This search looks for the share of Ga replaced by In that gives GaAs (zinc blende) a transverse speed of sound of 2.21 km/s, within 0.04 km/s. All runs use SevenNet-0 in SevenNet. Runs can only be done at the following settings: 0, 25, 50, 75 and 100 %.

Starting at 75 %, we get 1.95 km/s.

That is too low, and from one run we cannot tell which way to go, so the second run is at 100 %. It gives 1.75 km/s.

Drawing a straight line through the last two results puts the target near 42 %. We run the closest setting, 50 %, and get 2.00 km/s.

A linear estimate from the last two runs gives about 8 %. The nearest setting we can use is 0 %, and it gives 2.29 km/s.

A straight line through the last two runs reaches the target at about 14 %. The nearest available setting is 25 %, which gives 2.11 km/s.

This search finishes without a setting inside the tolerance. The closest result is 2.29 km/s, from 0 %. The target of 2.21 km/s falls between the results of the neighbouring settings 0 % and 25 %, and a straight-line estimate places it near 11 %.